The runs below search for the thickness of a film with (10-10) faces that gives AlP (wurtzite) a mean nearest-neighbour distance of 2.338 Å, allowing 0.002 Å either way. They were done with r2SCAN in the unnamed code. Calculations exist at 6.7, 10, 13.4 and 16.7 Å. Settings in between were not run.

At 6.7 Å, the first calculation gives 2.297 Å. The first run used a setting at one end of the available range, and its value came out too low. Only settings on one side of it remain, so the next run uses 13.4 Å. It gives 2.331 Å. Moving further in the same direction, the run at 16.7 Å gives 2.339 Å. The run at 16.7 Å gives 2.339 Å, which meets the target of 2.338 Å. In all, three runs were made.